The aim is to find, among 8 crystals of space group P321 that contain oxygen, one with a band gap of 3.943 eV, within 0.200 eV. We calculate the band gap for one candidate at a time with PBE in CP2K. The crystal structures were relaxed with PBEsol before these calculations. Here is the mean atomic mass of every candidate, known beforehand:

| candidate | mean atomic mass (u) |
|---|---|
| SiGeO4 | 27 |
| Zr3Hf3O2 | 105 |
| HfSnO2 | 82 |
| HfTiO2 | 65 |
| Ba3VGa3Si2O14 | 41 |
| ZrHfO2 | 75 |
| Ba3TaGa3Si2O14 | 47 |
| SnSiO4 | 35 |

In earlier results for crystals of space group P321 that contain oxygen, the ones with a higher mean atomic mass have mostly had a smaller band gap. We use this to pick the next candidate.

Starting with ZrHfO2, we get 0.000 eV. That is too low, so next comes a crystal with a lower mean atomic mass: SiGeO4, at 27 u. It gives 3.792 eV. This crystal is the one we were after, and the search ends.